The question is which of 10 crystals that contain aluminium has a band gap of 4.022 eV, within 0.100 eV. To answer it, the band gap is calculated with PBE0@PBE in GPAW, one candidate after the other. Before these calculations, all structures were relaxed with PBE. The known values of the mean atomic mass for all candidates are as follows.

```
candidate           mean atomic mass (u)
AlGa2P2N (Imm2)                       40
K2Al2SO3 (R-3m)                       27
Al3Ga2As2P3 (Imm2)                    46
AlGaInP3 (Imm2)                       51
Al3InN4 (Cm)                          31
Al5Ga2InN8 (P-42m)                    31
AlF3 (R-3c)                           21
Li2Al3AgO6 (C2/m)                     25
Al2BN3 (Cm)                           18
AlIn3O6 (R3)                          47
```

For crystals that contain aluminium, earlier results suggest that the mean atomic mass and the band gap tend to move in opposite directions. Candidates with a higher mean atomic mass are therefore expected to have a smaller band gap.

The search begins with Al2BN3. Its band gap is 6.359 eV. To bring the value down, the search moves to a higher mean atomic mass. With 27 u, K2Al2SO3 is chosen, and it gives 4.820 eV. Too high. A higher mean atomic mass should help, so Al3InN4 (31 u) comes next and yields 3.969 eV. The result is close enough to 4.022 eV, so this crystal is the one the search was looking for.